For Cr2MoCN2 (Amm2), the aim is to find the pressure at which the mean nearest-neighbour distance becomes 2.0393 Å, within 0.0005 Å. This was done with PBEsol, using the unnamed code. Keep in mind that we can run it at 0, 2, 4 and 6 GPa, and at no other setting.

At 0 GPa, the first calculation gave 2.0466 Å. The value so far is too high. Since pressure usually brings the atoms closer together, the next setting belongs on the side that corrects this, so I tried 2 GPa, which gives 2.0429 Å. The linear estimate from the two latest runs is about 3.9 GPa. At 4 GPa, the nearest setting available, the result was 2.0393 Å. This result is close enough to 2.0393 Å, so no further runs are needed. The search took three runs in total.